### Among crystals of three elements, one crystal with the wanted longitudinal speed of sound

Which of 10 crystals of three elements has a longitudinal speed of sound of 6.38 km/s, within 0.20 km/s? The longitudinal speed of sound is calculated with PBEsol in VASP, one candidate at a time. The volume per atom of every candidate is known from previous calculations and is tabulated as follows.

| candidate | structure | volume per atom (Å³) |
|---|---|---|
| HgCdSe2 | P6_3mc | 28.7 |
| Pt2NCl | P-4m2 | 15.0 |
| Rb2PdBr4 | P4/mmm | 36.3 |
| AlGa2As3 | Cm | 22.8 |
| AlGa2Co2 | P-3m1 | 13.2 |
| TiNbN2 | P4/mmm | 9.9 |
| Cd3TeSe2 | P-3m1 | 23.9 |
| Si5Ge2C | P-42m | 17.7 |
| ZnCd3S4 | P-4m2 | 23.3 |
| LaAgPb2 | P4/nmm | 26.7 |

Earlier results for crystals of three elements show that those with a larger volume per atom mostly have a lower longitudinal speed of sound. This guides the choice of candidates.

The search begins with HgCdSe2. Its longitudinal speed of sound is calculated as 3.22 km/s. Since the result is too low, Pt2NCl is chosen next for its smaller volume per atom of 15.0 Å³. The result is 3.92 km/s. As the value is below the target, TiNbN2 is tried next, having a smaller volume per atom (9.9 Å³). It yields 8.84 km/s. The last two results, joined by a straight line, point to a volume per atom near 12.4 Å³. The closest remaining candidate, AlGa2Co2 (13.2 Å³), gives 5.98 km/s. The search ends here without a match. On the results so far and the rule guiding the search, the sought crystal should have a volume per atom between 9.9 Å³ and 13.2 Å³, but none of the untried candidates falls in that range. The nearest result was that of AlGa2Co2, at 5.98 km/s.